Task: among 10 crystals that contain iron, find one with a density of 4.68 g/cm³, within 0.10 g/cm³. Each candidate is calculated separately with PBEsol in the unnamed code.

For every candidate, the mean atomic mass is already available:

```
candidate	structure	mean atomic mass (u)
Fe2O3	R-3c	31.9
FeB	I4_1/amd	33.3
AlFe3B	Pm-3m	41.1
FeSi2	P4/mmm	37.3
AlFe	CsCl type	41.4
LaFeO3	R-3	48.6
Fe8N	I4/mmm	51.2
FeSb2	Pnnm	99.8
Fe2Si	I4/mmm	46.6
FeB4	Pnnm	19.8
```

Among crystals that contain iron, earlier results show that a higher mean atomic mass mostly goes with a higher density. We use this to choose the next candidate. We start with Fe2Si. Its density comes out as 7.45 g/cm³. Since the result is too high, we pick a crystal with a lower mean atomic mass, namely FeB4 (19.8 u), and get 4.69 g/cm³. Since the result lies within the tolerance, the search is over and this crystal is the one sought.